Target: a density of states near the Fermi level of 0.30 states/eV per atom for ZrN (rock salt), with a tolerance of 0.01 states/eV per atom. We vary the share of N replaced by C and calculate each case with rev-vdW-DF2 in CP2K. We used structures already relaxed with PBE and did not relax them again. Any run has to use one of 0, 33.3, 66.7 and 100 %. Settings in between are not available.

At 66.7 % the result is 0.21 states/eV per atom. That is too low. One run does not tell us which way to go, so we try 0 % next and get 0.33 states/eV per atom. With the target between 0 % and 66.7 %, we pick 33.3 % in the middle range and get 0.28 states/eV per atom. Between 0 % and 33.3 %, which are neighbours, the result passes through 0.30 states/eV per atom. Still, neither run is within the tolerance. We report 33.3 % as the closest, at 0.28 states/eV per atom. A straight line between the two points gives about 20 % for the target.